Which of the crystals with the rock-salt structure has the wanted lattice parameter a

We look for a crystal among 10 crystals with the rock-salt structure whose lattice parameter a is 6.865 Å, to within 0.070 Å. Candidates are calculated one by one with vdW-DF2 in VASP.

Each candidate's mean atomic mass is known in advance and appears in the table below.

<table>
<tr><th>candidate</th><th>mean atomic mass (u)</th></tr>
<tr><td>NaI</td><td>75</td></tr>
<tr><td>LaBi</td><td>174</td></tr>
<tr><td>BaO</td><td>77</td></tr>
<tr><td>NiO</td><td>37</td></tr>
<tr><td>PbS</td><td>120</td></tr>
<tr><td>HfC</td><td>95</td></tr>
<tr><td>ScS</td><td>39</td></tr>
<tr><td>PbSe</td><td>143</td></tr>
<tr><td>CdO</td><td>64</td></tr>
<tr><td>YSb</td><td>105</td></tr>
</table>

For crystals with the rock-salt structure, earlier results suggest that a higher mean atomic mass usually comes with a larger lattice parameter a, and the search follows this.

1. We start with NiO. Its lattice parameter a is 4.319 Å.
2. The value lies below the target. The next candidate, LaBi, has a higher mean atomic mass of 174 u and yields 6.846 Å.

That matches the target of 6.865 Å, so this crystal is the one sought.